Here it is shown how the biaxial strain in the (001) plane can be found at which the mean nearest-neighbour distance of Ta2O5 (Cmmm) equals 1.888 Å to within 0.002 Å. Each run is a calculation with PET-MAD-S 1.6 in UPET 0.3.1. For this question, the settings at which runs can be carried out are -3.6, -2.4, -1.2 and 0 %, and no others.

To begin with, a calculation is made at 0 %. It gives 1.934 Å. So far the result is too high. It is known that stretching a crystal usually moves its atoms apart. Accordingly, −1.2 % is tried next, and 1.919 Å is obtained. The next setting is found with a straight line through the last two runs, which meets the target at about −3.7 %. At −3.6 %, the nearest setting available, a value of 1.887 Å is obtained. The required accuracy has been reached, and the search is finished with three runs.

All runs described above are listed in the table below, in the order in which they were made.

```
strain (%)  mean nearest-neighbour distance (Å)
0                                         1.934
−1.2                                      1.919
−3.6                                      1.887
```